Among 16 crystals that contain oxygen, which one reaches a net spin moment per atom of 0.151 μB, within 0.020 μB? Candidates are calculated one by one with PBE in GPAW. Earlier calculations give the density of states near the Fermi level of every candidate, listed below.

| candidate | structure | DOS within 0.2 eV of the Fermi level (states/eV per atom) |
|---|---|---|
| Sr2NbRuO6 | P4/mmm | 0.25 |
| MnCoO2 | R-3m | 0.92 |
| Sr2RuO4 | I4/mmm | 0.49 |
| Na2CuO2 | Immm | 0.14 |
| TiCr3O6 | R3 | 0.41 |
| LaFeSO2 | P4/mmm | 0.57 |
| ZrFePb2O6 | Fm-3m | 0.38 |
| Ba2CoMoO6 | Fm-3m | 0.46 |
| SrCoSO | Pmmm | 0.67 |
| TiNbO4 | I-4m2 | 0.58 |
| TaVO4 | Cmmm | 0.50 |
| TiNbPb2O6 | P4/mmm | 0.26 |
| Sr2NbFeO6 | P4/mmm | 0.27 |
| LiMnC2O6 | R32 | 0.48 |
| Ba2FeNiO6 | P4/mmm | 0.69 |
| NiBiO3 | R3c | 0.34 |

Going by earlier results for crystals that contain oxygen, those with a higher density of states near the Fermi level mostly have a larger net spin moment per atom. This guides which one to try.

1. For TiNbPb2O6, the first candidate, the calculation gives 0.010 μB.
2. Since the result is below the target, I picked TiCr3O6, with a higher density of states near the Fermi level of 0.41 states/eV per atom, and got 0.200 μB.
3. Based on a straight line through the previous two results, a density of states near the Fermi level of about 0.37 states/eV per atom should do it. That makes ZrFePb2O6 (0.38 states/eV per atom) the best choice left, and it gives 0.200 μB.
4. Too high. Moving to a lower density of states near the Fermi level, the next candidate is NiBiO3 at 0.34 states/eV per atom, giving 0.158 μB.

Close enough: this is the crystal that was wanted.